The volume per atom of Sn2Pb3Te3Se2 (I4mm) is to be brought to 31.430 Å³, within 0.200 Å³, by choosing the pressure. PBE calculations in CP2K are used. The possible settings are 0, 2, 4 and 6 GPa. Values between them were not calculated.

The first run, at 0 GPa, gives 33.090 Å³. So far the value was too high. The search moved to 4 GPa because pressure lowers the volume per atom. This run gave 30.231 Å³. A linear estimate from the last two runs puts the target near 2.3 GPa. The closest setting is 2 GPa, which gives 31.397 Å³. The result lies within the tolerance. No further runs were needed.